The question is at which biaxial strain in the (0001) plane the density of ZnCdSeS (P3m1) reaches 5.45 g/cm³, within 0.01 g/cm³. Calculations with PBEsol+D3(BJ)+U in VASP answer it. The calculations cover only the settings -2.25, -1.5, -0.75 and 0 %.

At 0 %, the first run gives 5.39 g/cm³. The result so far is too low. Since stretching a crystal usually lowers its density, the next setting is -1.5 %. It gives 5.50 g/cm³. A straight line through the last two points crosses the target at about -0.82 %. The run at -0.75 %, the nearest setting, gives 5.44 g/cm³. This is within the tolerance. The search ends here.

All runs described above are collected in the following table. They appear in the order of calculation.

| strain (%) | density (g/cm³) |
|---|---|
| 0 | 5.39 |
| -1.5 | 5.50 |
| -0.75 | 5.44 |